Among 11 crystals that contain oxygen, we look for one whose density is 6.45 g/cm³, allowing 0.10 g/cm³. Each candidate's density is calculated in turn using PBE in SIESTA 5.4.2.

The mean atomic mass is already known for every candidate and is listed below:

```
candidate  structure  mean atomic mass (u)
La2TiZnO6        R-3                    49
YTaO4           P2/c                    56
MgIr2O4       spinel                    68
KSrTiBiO6      F-43m                    48
W2MoS6O3        Cmmm                    59
Sr2ZrTiO6       P4mm                    41
Ru3WO8          P2/m                    51
ZrHfO4          Pmma                    56
Ti2O3           R-3c                    29
Sr2ZrRuO6     P4/mbm                    46
HfTi2GeO8       C222                    40
```

Among crystals that contain oxygen, a higher mean atomic mass has mostly gone together with a higher density in earlier results. This trend, which we apply only within crystals that contain oxygen, guides our choice.

1. We start with KSrTiBiO6 and obtain a density of 5.75 g/cm³.
2. As this falls short, the next choice is Ru3WO8, whose mean atomic mass of 51 u is higher, and its result is 7.75 g/cm³.
3. On a straight line through the last two points, the target corresponds to a mean atomic mass of about 49 u. We therefore take La2TiZnO6, whose mean atomic mass of 49 u is the closest left, and obtain 6.40 g/cm³.

This is the crystal we were looking for, so the search ends here after three runs.